Determination of the biaxial strain in its plane yielding a specified film height for Zn2BrN (single layer)

A film height of 3.657 Å, within 0.005 Å, was sought for Zn2BrN (single layer) by varying the biaxial strain in its plane. All runs were performed with PET-OMat-S in UPET 0.3.1. Only the values -2, -1, 0, +1 and +2 % can be sampled in the calculations.

Initially, a value of 3.677 Å was obtained at 0 %. As the value was too high and the direction of change was not yet known, a second run was made at -1 %. It gave 3.700 Å. According to a straight line through the two latest results, the target lies at about +0.9 %. At +1 %, the nearest possible setting, 3.655 Å was obtained. The target of 3.657 Å was thus met within the tolerance, and no further runs were made.